The task is to find the biaxial strain in the (001) plane that gives MgO2 (Pa-3) a mean nearest-neighbour distance of 1.674 Å within 0.001 Å. Each run is a PBEsol calculation in VASP 6.6.1. We can run the calculations at -1.5, -1, -0.5 and 0 % and at no other setting.

A first calculation at 0 % returns 1.686 Å.

So far the value is too high. The next setting follows from the fact that stretching a crystal usually moves its atoms apart, which points to -0.5 %. Its result is 1.682 Å.

A linear estimate from the last two points puts the target near -1.50 %. The closest setting that can be run is -1.5 %, and it gives 1.674 Å.

That result is within the tolerance of the target, which ends the search.